The task is to find, among 11 crystals of space group C2/m, one whose heat capacity at 300 K is 20.0 J/(K·mol of atoms) within 0.2 J/(K·mol of atoms). Candidates are calculated one by one with PBEsol, using VASP.

Each candidate has a volume per atom known from earlier calculations. These values appear in the following table.

| candidate | volume per atom (Å³) |
|---|---|
| TiO2 | 11.844 |
| AlIn2Cu3O6 | 12.366 |
| GaIn2Cu3O6 | 12.731 |
| Na2LiCo3O6 | 8.886 |
| Al2InCu3O6 | 11.082 |
| SrCaCd4P4 | 22.472 |
| K3LaY2Te6 | 35.449 |
| BaSr3Li4P4 | 22.355 |
| Mg3As2 | 21.018 |
| InCu3Rh2O6 | 12.211 |
| Ba3SrLi4P4 | 23.902 |

Among crystals of space group C2/m, a larger volume per atom has mostly gone together with a higher heat capacity at 300 K in earlier results, and the search makes use of this.

For SrCaCd4P4, the first candidate, the calculation gives 23.9 J/(K·mol of atoms).

The result lies above the target. The next candidate therefore has a smaller volume per atom, namely Na2LiCo3O6 at 8.886 Å³, and gives 18.9 J/(K·mol of atoms).

According to a straight line through the two most recent results, the target corresponds to a volume per atom of about 11.875 Å³. Of the crystals not yet calculated, TiO2, with 11.844 Å³, lies nearest, and it gives 18.6 J/(K·mol of atoms).

Contrary to the rule of thumb, TiO2 lies further from the target than the previous candidate. The volume per atom alone does not decide the outcome, and the search goes on. With the last value too low, GaIn2Cu3O6 is taken next, as its volume per atom (12.731 Å³) is larger. The calculation yields 20.0 J/(K·mol of atoms).

That matches the target of 20.0 J/(K·mol of atoms) within the tolerance, so this is the crystal that was looked for.